**Mn3Co2Ni (P4/mmm): finding the biaxial strain in the (001) plane that gives a chosen in-plane stress**

For Mn3Co2Ni (P4/mmm) I wanted the biaxial strain in the (001) plane at which the in-plane stress reaches -4.617 GPa, within 0.400 GPa. I searched for it with PBE calculations in VASP 6.6.1. The settings are limited to -1.6, -0.8, +0.8 and +1.6 %, so any run has to use one of them.

I began with a run at +1.6 % and got 4.265 GPa. The current value is too high. More stretching needs more tensile stress, so I chose -0.8 % as the next setting. It gave -2.201 GPa. A straight line through the last two runs reaches the target at about -1.70 %. The nearest setting available is -1.6 %, and it gave -4.428 GPa. Since this lies within the tolerance, no further runs were needed. The search took three runs in total.

I collect all the runs from this section in the following table, in the order in which they were made.

| strain (%) | in-plane stress (GPa) |
|---|---|
| 1.6 | 4.265 |
| -0.8 | -2.201 |
| -1.6 | -4.428 |